Among 12 crystals of two elements, I wanted one with a c-axis Drude plasma energy of 6.62 eV, to within 0.20 eV. The c-axis Drude plasma energy was calculated with PBEsol in the unnamed code for one candidate at a time.

From earlier calculations I have the Fermi velocity for every candidate:

| candidate | mean Fermi velocity (×10⁵ m/s) |
|---|---|
| TiMo2 (I4/mmm) | 5.0 |
| Hf2C (CdI2 type) | 3.3 |
| ZnPt (P4/mmm) | 11.4 |
| Ta3Mo (P4/mmm) | 5.5 |
| Cu2Pt (I4/mmm) | 7.8 |
| Al2Mo (P6/mmm) | 4.0 |
| YC2 (P6/mmm) | 6.3 |
| PtRh3 (I4/mmm) | 4.1 |
| AlAg (I4_1/amd) | 10.1 |
| Pt2Mo (I4/mmm) | 2.3 |
| NbV3 (P4/mmm) | 3.5 |
| ScAu2 (I4/mmm) | 5.7 |

Among crystals of two elements, a higher Fermi velocity has mostly gone with a higher c-axis Drude plasma energy in earlier results, so I let that guide which candidate to try.

First candidate: AlAg, with 7.44 eV. Since the result is above the target, I picked Cu2Pt, with a lower Fermi velocity of 7.8 ×10⁵ m/s. Its result is 6.56 eV. That matches the target of 6.62 eV within the tolerance, so this crystal is the one, found after two runs.